**Target density search across crystals that contain phosphorus**

We go through 15 crystals that contain phosphorus one at a time, computing the density with PBE+D3 in CP2K, until one lands within 0.090 g/cm³ of 4.094 g/cm³.

For guidance we list the known mean atomic mass of each candidate:

| candidate | structure | mean atomic mass (u) |
|---|---|---|
| Ga2In2AsP3 | Pm | 67.1 |
| CdSnAsP | R3m | 84.3 |
| Al4As3P | Cm | 45.5 |
| BaNa3Sr2P3 | Amm2 | 52.7 |
| NaSrP | P-62m | 47.2 |
| AlGa6As4P3 | R3m | 59.9 |
| Bi4P | I4/mmm | 173.4 |
| AlGaSbP | P3m1 | 62.4 |
| Ga2AsP | P-4m2 | 61.3 |
| BP | R-3m | 20.9 |
| Al5In3Sb4As2P2 | Cm | 73.6 |
| GaIn4Sb3AsP | Cm | 100.0 |
| In3SbAsP | P3m1 | 95.4 |
| GaInSbP | R3m | 84.3 |
| In2SbP | P3m1 | 95.6 |

For crystals that contain phosphorus, earlier results link a higher mean atomic mass to a higher density in most cases. That guides which candidate comes next.

1. In2SbP goes first, with a density of 5.133 g/cm³.
2. Too high. We pick Al5In3Sb4As2P2 with a lower mean atomic mass of 73.6 u and obtain 4.432 g/cm³.
3. A straight line through the last two results puts the target at a mean atomic mass of about 63.0 u. Of the candidates left, AlGaSbP comes nearest (62.4 u) and gives 4.144 g/cm³.

This is the crystal we want, and the search ends.